The task is to find the biaxial strain in the (001) plane at which Sr2ZrSnO6 (C2/m) has a density of 5.74 g/cm³. A deviation of 0.01 g/cm³ is allowed. Each run is a calculation with rigid-ion Morse, done in LAMMPS 22 Jul 2025. The allowed settings are -0.75, 0, +0.75 and +1.5 %. We cannot run a calculation at any other setting.

Start with +0.75 %. The calculation returns 5.76 g/cm³. The value so far is too high. We know that stretching a crystal usually lowers its density. So the next setting is +1.5 %, on the side this points to. It gives 5.71 g/cm³. Compare the neighbouring settings +0.75 % and +1.5 %. One result lies above 5.74 g/cm³ and one below. Neither is within the tolerance, so no setting fits. The nearer result belongs to +0.75 %: 5.76 g/cm³. A straight line between them meets the target at about +1.05 %.